Which of 9 crystals that contain aluminium has a bulk modulus of 63.6 GPa, to within 3.0 GPa? I answer it with SevenNet-l3i5 in SevenNet 0.13.0, one candidate after another. The table below lists the volume per atom of each candidate from earlier calculations.

```
candidate    structure  volume per atom (Å³)
Al5Ni           P4/mmm                 14.77
Al4GaBi3O12         R3                 10.91
Al3NiRhRu         P4mm                 13.20
Al4CN2O          I-42m                 11.07
Sc4AlGaN6           Cm                 12.70
Al3Co2Cu3        P-6m2                 13.09
Ti2AlCu           Pmmm                 15.13
ScAlGa2N4        P-42m                 12.21
Al2In4As3N3         Cm                 19.81
```

For crystals that contain aluminium, earlier results show the bulk modulus mostly falling as the volume per atom rises. I use this to pick the next candidate.

My first calculation is for Al3Co2Cu3 and gives 127.7 GPa. Since the result lies above the target, I pick Al2In4As3N3, whose volume per atom is larger at 19.81 Å³. It gives 65.4 GPa. This meets the target 63.6 GPa within the tolerance, and the search ends with this crystal.